I looked for the pressure that brings the lattice parameter a of Ge (P6_3/mmc) to 4.0073 Å, within 0.0060 Å, using PBE in VASP and trying one setting after another. The settings open to us are 0, 1.5, 3 and 6 GPa, and no other values can be run.

The first setting was 1.5 GPa, with a result of 4.0350 Å. Since the value was too high and pressure usually shortens the lattice parameters, the sensible next step was 3 GPa. It gave 4.0047 Å. Since this lies within the tolerance, the search was complete after two runs. Interpolating between the runs, exactly 4.0073 Å would be reached at about 2.87 GPa.